From a set of 14 crystals that contain palladium, a crystal with a shear modulus of 24 GPa is sought, with a tolerance of 3 GPa. The shear modulus is computed for one candidate at a time using MACE-MPA-0 in MACE.

Earlier calculations provide the volume per atom for every candidate, as summarised in the following table.

```
candidate    structure  volume per atom (Å³)
Fe2CoNi8Pd      P4/mmm                  11.5
La3Pd3As4        I-43d                  22.9
Pd2TeS3           P2_1                  18.9
Cu3Pd3Sn2        P-6m2                  15.6
PdRh2O4         spinel                  12.1
Co3Ni4Pd8Pt        R3m                  13.7
LaNiPd4           Cmmm                  18.2
Pd3PtSe8           R-3                  20.3
FeCo2Ni4Pd       P-4m2                  11.7
CoPdSiGe        Pmn2_1                  14.0
CoNi3Pd4           R3m                  13.4
NaGa6Pd         P4/mmm                  19.9
MnPdPt2           P4mm                  15.2
MnFeNi5Pd       P4/mmm                  12.0
```

For crystals that contain palladium, previous results indicate that the shear modulus is mostly lower where the volume per atom is larger. The next candidate is chosen on this basis. The first calculation is carried out for Cu3Pd3Sn2 and yields a shear modulus of 39 GPa. Since the result exceeds the target, the next candidate should have a larger volume per atom. LaNiPd4, at 18.2 Å³, is selected and yields 46 GPa. Contrary to expectation, the result for LaNiPd4 is further from the target. The volume per atom alone does not account for the behaviour, and the search continues. Being above the target, this result points to a crystal with a larger volume per atom. Pd3PtSe8, whose volume per atom is 20.3 Å³, gives 25 GPa. The value agrees with the target of 24 GPa within the tolerance, so this crystal is the one being looked for.